Screening crystals that contain titanium by longitudinal speed of sound

Which of 10 crystals that contain titanium has a longitudinal speed of sound of 7.1 km/s, within 0.1 km/s? We calculate the longitudinal speed of sound for one candidate at a time, with MACE-MPA-0 in MACE.

Here is the mean nearest-neighbour distance of each candidate, as known from earlier calculations.

```
candidate,structure,mean nearest-neighbour distance (Å)
TiNbCo6,P-6m2,2.500
Zr2TiNbO8,Pmmm,2.055
TiTa2CN2,Pm,2.082
MgTiAl2O6,P4/mmm,1.951
Ti3TaO8,P2/m,1.965
Hf2Ti3CrN6,P-6,2.026
Ti3CoSi4,Pm,2.432
HfTiN2,P4/mmm,2.200
TiTa2Co9,R3m,2.499
Zr3Ti2N5,C2/m,2.190
```

Earlier results for crystals that contain titanium show that those with a larger mean nearest-neighbour distance mostly have a lower longitudinal speed of sound. We use this to guide the choice. Candidate one is TiTa2CN2. The calculation gives 5.8 km/s. Below the target. Next comes MgTiAl2O6, with a smaller mean nearest-neighbour distance of 1.951 Å. It gives 9.4 km/s. Fit a straight line to the last two results. The target sits at a mean nearest-neighbour distance of about 2.035 Å. Hf2Ti3CrN6, with 2.026 Å, is the best match left and yields 6.4 km/s. We draw a straight line through the last two points. It predicts the target near a mean nearest-neighbour distance of 2.008 Å. The closest remaining candidate is Ti3TaO8 (1.965 Å). Its result is 7.1 km/s. So this crystal is the one we want. The search ends.